Locating the biaxial strain in the (0001) plane that sets the Fermi velocity of IrSe2 (CdI2 type)

The question was at which biaxial strain in the (0001) plane the Fermi velocity of IrSe2 (CdI2 type) comes to 4.8 ×10⁵ m/s, within 0.1 ×10⁵ m/s. We answered it with SCAN calculations in VASP. Structural relaxation was carried out earlier with a separate method, PBE+D3(BJ). Runs can be performed at -1.2, 0, +1.2 and +2.4 %, and at no other setting.

We started at 0 % and obtained 4.6 ×10⁵ m/s. Since one run alone gives no direction and the value was too low, a second run followed at +1.2 %. It yielded 4.4 ×10⁵ m/s. Drawing a straight line through the last two results gives about −1.2 % for the target. The closest setting available, −1.2 %, gave 4.8 ×10⁵ m/s. This meets the tolerance. In total, the search required three runs.

All runs are collected in the following table in chronological order.

| strain (%) | mean Fermi velocity (×10⁵ m/s) |
|---|---|
| 0 | 4.6 |
| 1.2 | 4.4 |
| −1.2 | 4.8 |